## CdSe (wurtzite): volume per atom as controlled by biaxial strain in the (10-10) plane

The question addressed here is what biaxial strain in the (10-10) plane gives CdSe (wurtzite) a volume per atom of 26.9 Å³, to within 0.1 Å³. Each step is a calculation with Stillinger-Weber, carried out in LAMMPS. The available settings are limited to -2, -1, 0, +1 and +2 %.

Run 1 is at +1 % and gives 28.1 Å³.

The current value is too high, and stretching a crystal usually gives it more volume. The search therefore continued with 0 %, which produced 27.7 Å³.

On a straight-line estimate the target falls at about −2.0 %, so the next run is at the nearest setting, −2 %. It gives 26.9 Å³.

That lies close enough to 26.9 Å³, and the search stops after three runs.

Below is a complete list of the runs described in this section, in chronological order.

```
strain (%),volume per atom (Å³)
1,28.1
0,27.7
-2,26.9
```